The task is to determine at which pressure the density of Te2SeO9 (P-3m1) comes to 5.349 g/cm³ within 0.030 g/cm³. Each run is a PET-OMat-S calculation in UPET 0.3.1. The setting cannot be varied freely here, because results can be obtained at 0, 4, 8, 12 and 16 GPa and at no other values.

Our first run is made at 0 GPa, and it gives 4.910 g/cm³. At this stage the value is too low. It is known that pressure raises the density, and so the setting 8 GPa should bring the value closer to the target. The run gives 5.208 g/cm³. Drawing a straight line through the last two results, we expect the target near 11.8 GPa. We therefore run at 12 GPa, the closest setting available, and obtain 5.332 g/cm³. That is close enough to 5.349 g/cm³ to meet the tolerance, and the search is therefore finished.